What biaxial strain in the plane normal to [111] brings the volume per atom of Nb (bcc) to 17.43 Å³, within 0.01 Å³? This was settled by calculations with PBEsol, using the unnamed plane-wave code. The answer has to be looked for among -1.67, -1.25, -0.83 and 0 %, since runs are possible at these settings only.

First, a run at 0 % was made, giving 17.53 Å³.

It is known that stretching a crystal usually gives it more volume. With the current value too high, the search was therefore moved to -0.83 %, where 17.48 Å³ was found.

A straight line through the last two results gives about -1.66 % for the target. The nearest available setting is -1.67 %, which gave 17.43 Å³.

The target of 17.43 Å³ is met within the tolerance, so no further runs were needed.